At what biaxial strain in the (110) plane does MgF2 (rutile) attain a band gap of 9.340 eV, to within 0.020 eV? Calculations with HSE06 in the unnamed code are used to answer this. Prior to these calculations, all structures were relaxed with r2SCAN. Within this study, a crystal can be evaluated at 0, +1, +2 and +3 % only.

At +3 %, the initial calculation yields 9.091 eV. The initial calculation was made at an extreme setting and produced a value below the target. This leaves only settings on one side, and the search proceeds to +1 %, for which the result is 9.343 eV.

The result lies within the tolerance, so the search is concluded. Interpolating between the calculated points, the setting for exactly 9.340 eV is estimated at about +1.02 %.